For CoMo2 (fluorite), I want to know at which pressure the Fermi velocity equals 3.43 ×10⁵ m/s to within 0.01 ×10⁵ m/s. I run SIESTA 5.4.2 with LDA at a series of settings to find out. My runs are restricted to 0, 1.5, 3, 4.5 and 6 GPa.

I started at 6 GPa, which gives 3.54 ×10⁵ m/s. Since the first value, taken at one end of the available settings, was too high, the remaining candidates all lie on a single side. Next comes 4.5 GPa, and it gives 3.52 ×10⁵ m/s. The result is still short of the target, so I went further, to 3 GPa. The result there is 3.48 ×10⁵ m/s.

Fitting a line to the last two runs puts the target at about 1.1 GPa, so I went to 1.5 GPa as the nearest setting. It gives 3.46 ×10⁵ m/s. On a linear estimate through the last two runs, the target lies at about -0.7 GPa. I used 0 GPa, the nearest available, and obtained 3.43 ×10⁵ m/s. With that, the target of 3.43 ×10⁵ m/s is met within the tolerance, after five runs in total.